## Which of the crystals of space group Pnma reaches the wanted volume per atom?

The goal is a volume per atom of 13.8 Å³, within 0.3 Å³, among 12 crystals of space group Pnma. We calculate candidates one by one with LDA in VASP 6.6.1.

Below, each candidate comes with its known mean atomic mass.

| candidate | mean atomic mass (u) |
|---|---|
| VOF | 29 |
| PdGe | 90 |
| MgTiO3 | 24 |
| TiB | 29 |
| IrSi | 110 |
| MnP | 43 |
| CsPbCl3 | 89 |
| LaLuO3 | 72 |
| NiGe | 66 |
| PtGe | 134 |
| LaRhO3 | 58 |
| PdSi | 67 |

Among crystals of space group Pnma, a higher mean atomic mass mostly goes with a larger volume per atom, according to earlier results. This guides which candidate we try.

1. We start with MgTiO3, which gives 9.5 Å³.
2. We need a higher result, so we take MnP, with a higher mean atomic mass of 43 u. The calculation gives 10.9 Å³.
3. Fitting a straight line to the last two results gives about 82 u for the mean atomic mass. The closest candidate left is CsPbCl3 (89 u), which yields 30.2 Å³.
4. From the last two points, a straight line gave about 50 u for the mean atomic mass at the target. LaRhO3, with 58 u, was nearest among those left and gave 12.0 Å³.
5. A straight line through the last two results puts the target at a mean atomic mass of about 61 u. Of the crystals left, NiGe comes nearest, with 66 u. It gives 12.8 Å³.
6. From the last two points, a straight line gave about 76 u for the mean atomic mass at the target. LaLuO3, with 72 u, was nearest among those left and gave 13.8 Å³.

This is the crystal we look for, and no further candidates are needed.